We want to find the strain along [100] under uniaxial stress at which the uniaxial stress of Ti3NbSi8 (Pmm2) reaches -4.5 GPa, within 0.5 GPa. To answer this, we run PBEsol calculations in VASP. Only the following settings can be computed: -2, -1, +1 and +2 %.

At +2 %, the first calculation yields 4.4 GPa. The result is too high. Physics helps with the next choice here: more stretching needs more tensile stress. Following this, we move to -1 %, which gives -2.3 GPa. Fitting a straight line to the last two points, we expect the target at roughly -2.0 %. The closest available choice, -2 %, yields -4.7 GPa. The result is within the tolerance of the target value, so no further runs are needed. In total the search took three runs.